# GaAs (rock salt): volume per atom controlled by uniaxial strain along x

Question: at which uniaxial strain along x does the volume per atom of GaAs (rock salt) reach 19.36 Å³, within 0.02 Å³? Calculations with PBE in the unnamed code answer it. Only the settings -1.26, 0, +0.74 and +1.01 % are available for runs.

Starting at 0 %, the result is 19.61 Å³. The result so far is too high. As stretching a crystal usually gives it more volume, the search moves to −1.26 %, which yields 19.37 Å³. This matches the target of 19.36 Å³ within the tolerance, so the search ends after two runs.